Tuning the density of AlBN2 (R3m) by biaxial strain in the (0001) plane

For AlBN2 (R3m), the biaxial strain in the (0001) plane is sought that gives a density of 3.368 g/cm³ to within 0.006 g/cm³. Each setting is evaluated with LDA in Quantum ESPRESSO 7.5. Runs can be carried out at -1, -0.5, 0, +0.5 and +1 %, and at no other settings.

A first calculation is made at -1 % and gives 3.459 g/cm³.

It is known that stretching a crystal usually lowers its density. With the current value too high, the search therefore continues at 0 %, where the result is 3.401 g/cm³.

The last two runs, joined by a straight line, point to roughly +0.57 %. Since +0.5 % is the nearest setting available, it is calculated next and gives 3.372 g/cm³.

This lies within the tolerance, and the search ends.